At which biaxial strain in the (001) plane does the minimum optical phonon frequency of Al7Ni (I4/mmm) reach 18.83 cm⁻¹, within 3.00 cm⁻¹? This section answers the question with PET-OMAD-S calculations in UPET. Calculations are available at 0, +1.2, +2.4 and +3.6 % and at no other settings.

The search begins with a run at 0 %, which gives 75.65 cm⁻¹. The first run was made at an extreme setting, and the result was above the target. This leaves settings on one side only. We therefore try +1.2 % next and obtain 68.56 cm⁻¹.

The direction is right and the step too small. The next run, at +2.4 %, gives 52.77 cm⁻¹. We are closer now, but not yet there. Going further in the same direction, to +3.6 %, yields 20.02 cm⁻¹. With this result close enough to 18.83 cm⁻¹, the search ends after four runs.

For reference, the following table collects every run from this section in the order they were made.

```json
[
  {"strain (%)": 0, "min. optical phonon at Γ (cm⁻¹)": 75.65},
  {"strain (%)": 1.2, "min. optical phonon at Γ (cm⁻¹)": 68.56},
  {"strain (%)": 2.4, "min. optical phonon at Γ (cm⁻¹)": 52.77},
  {"strain (%)": 3.6, "min. optical phonon at Γ (cm⁻¹)": 20.02}
]
```